## Selection from crystals of space group P6_3/mmc on the basis of effective hole mass

We require a crystal, from 8 crystals of space group P6_3/mmc, whose effective hole mass is 0.5 mₑ (tolerance 0.1 mₑ). Each candidate is calculated in turn with GPAW at the GLLB-SC level. Before these calculations, all structures had been relaxed using PBEsol. For each candidate, the band gap from previous calculations is tabulated below.

```json
[
  {"candidate": "Zn2GaInO5", "band gap (eV)": 3.14},
  {"candidate": "Sr3ReH7", "band gap (eV)": 2.48},
  {"candidate": "Na3Sb", "band gap (eV)": 1.94},
  {"candidate": "LiNbO2", "band gap (eV)": 2.41},
  {"candidate": "ScGaO3", "band gap (eV)": 5.37},
  {"candidate": "ScAuO2", "band gap (eV)": 3.17},
  {"candidate": "Li3Sb", "band gap (eV)": 1.31},
  {"candidate": "SrIF", "band gap (eV)": 6.40}
]
```

Earlier results for crystals of space group P6_3/mmc show that those with a larger band gap mostly have a larger effective hole mass. This guides the choice of candidates.

Starting with ScAuO2, the effective hole mass comes out at 0.7 mₑ.

The value exceeds the target. We therefore moved to LiNbO2, whose band gap is smaller at 2.41 eV, and obtained 0.7 mₑ.

Being too high, this points towards a smaller band gap. The candidate Na3Sb, with a band gap of 1.94 eV, gives 0.5 mₑ.

This crystal meets the requirement, and no further candidates need checking.